Target: ionisation energy of Li4HN (I4_1/a) at 3.34 eV ± 0.02 eV. Variable: thickness of a film with (110) faces. Method PBEsol, program unnamed. Runs are available only at 3.4, 5.1, 6.8 and 8.5 Å.

Run 1, at 8.5 Å: 3.52 eV. Result of the first run is above the target. That run already sat at the limit of the range, so the search can only move one way. 5.1 Å gives 3.35 eV. The result is close enough to 3.34 eV. Search ends.